At what strain along [100] under uniaxial stress does the volume per atom of ZnCdW2O8 (P2) come to 12.515 Å³, within 0.007 Å³? Calculations with SevenNet-l3i5 in SevenNet answer this. The available settings are limited to -1.6, -0.8, 0, +0.8 and +1.6 %.

The first calculation is done at 0 %. It comes out at 12.445 Å³. Our current value is too low, and stretching a crystal usually gives it more volume. The search therefore moves to +0.8 %, which gives 12.479 Å³.

A linear estimate from the last two runs points to about +1.65 %. The nearest setting we can use is +1.6 %, and it gives 12.515 Å³. That is within the tolerance, so the search ends here.